Calculations with LDA (SIESTA) were used to establish which pressure brings the change in volume per atom of InI (Cmcm) to -8.78 %, with a tolerance of 0.40 %. Only the settings 1, 2, 3 and 4 GPa were accessible in the calculations.

A value of -3.63 % is obtained in the first run, at 1 GPa. The first run was made at one end of the available range, and its result was too high. Only settings on one side of it therefore remain, and the next run uses 3 GPa, which gives -8.98 %. That is close enough to -8.78 %, and the search concludes after two runs. Exactly -8.78 % would correspond to about 2.93 GPa, as interpolation between the runs shows.